Using UPET with PET-OMat-S, we go through 13 yttrium-doped crystals, one at a time, to find a change in volume per atom of 3.5 % within 0.2 %.

Here is the distance to the site's neighbours of each candidate, as found in earlier calculations.

| candidate | crystal structure | defect | mean distance to neighbours (Å) |
|---|---|---|---|
| HfNbC2 | Pmmm | Y-doped, +0.8% biaxial strain in the (100) plane, cell of 32 atoms | 2.358 |
| Ba2ZnTeO6 | Fm-3m | Y-doped, cell of 30 atoms | 2.793 |
| Mg3Zn5O8 | Pm | Y-doped, cell of 32 atoms | 2.154 |
| La2AlGaO6 | I4/m | Y-doped, cell of 40 atoms | 2.702 |
| LaB6 | Pm-3m | Y-doped, cell of 56 atoms | 3.040 |
| ScAlO3 | Pnma | Y-doped, cell of 40 atoms | 2.366 |
| CaO | I4/mmm | Y-doped, +3% biaxial strain in the (001) plane, cell of 32 atoms | 2.356 |
| Hf3N2O3 | Cmcm | Y-doped, cell of 32 atoms | 2.262 |
| Zr3GeO8 | I-42m | Y-doped, cell of 24 atoms | 2.338 |
| CaCdF4 | P4/mmm | Y-doped, cell of 24 atoms | 2.287 |
| La2SO2 | P-3m1 | Y-doped, cell of 30 atoms | 2.301 |
| BaBiO3 | C2/m | Y-doped, cell of 30 atoms | 2.301 |
| BaPd2As2 | I4/mmm | Y-doped, cell of 25 atoms | 3.406 |

We let earlier results for yttrium-doped crystals guide the choice. In those, the ones with a larger distance to the site's neighbours mostly have a smaller change in volume per atom.

1. The search begins with Y-doped BaBiO3, which gives -1.0 %.
2. Too low. We move to Y-doped Hf3N2O3, whose distance to the site's neighbours is smaller at 2.262 Å, and get 1.7 %.
3. Since the result is below the target, we pick a crystal with a smaller distance to the site's neighbours, namely Y-doped Mg3Zn5O8 (2.154 Å). It gives 3.4 %.

That lies close enough to 3.5 %, so this is the crystal the search was meant to find.